Here is how I searched 9 crystals that contain rubidium for a mean nearest-neighbour distance of 2.2587 Å, to within 0.0300 Å. Each candidate was calculated separately with LDA in Quantum ESPRESSO.

The mean atomic mass is already known for every candidate, and I list it below.

```
candidate                  mean atomic mass (u)
RbMgH3 (cubic perovskite)                 22.56
RbFeMo2O8 (P-3m1)                         38.43
RbLaO2 (R-3m)                             64.09
RbAgF3 (cubic perovskite)                 50.07
Rb2Te (antifluorite)                      99.51
RbGaCuAs2 (P-4m2)                         73.72
RbCu4S3 (P4/mmm)                          54.48
Rb2Cr2O7 (C2/c)                           35.17
Rb2In2Br3F3 (R3m)                         69.73
```

I chose with one rule in mind: for crystals that contain rubidium, earlier results show the mean atomic mass and the mean nearest-neighbour distance mostly rise together, so a higher mean atomic mass points to a larger mean nearest-neighbour distance.

First up was RbGaCuAs2, at 2.6304 Å. Too high. Next I took RbAgF3, whose mean atomic mass is lower (50.07 u), and got 2.3070 Å. The result exceeded the target, and a candidate with a lower mean atomic mass was chosen, Rb2Cr2O7 at 35.17 u. This gave 1.8338 Å. As the last result was too low, the search moved to a higher mean atomic mass and took RbFeMo2O8 (38.43 u), giving 1.8549 Å. I've now made four runs in total and found no crystal that fits. Given the rule I followed in choosing candidates, the results point to a mean atomic mass somewhere from 38.43 u to 50.07 u, yet no remaining candidate sits in that interval. RbAgF3 came nearest, with 2.3070 Å.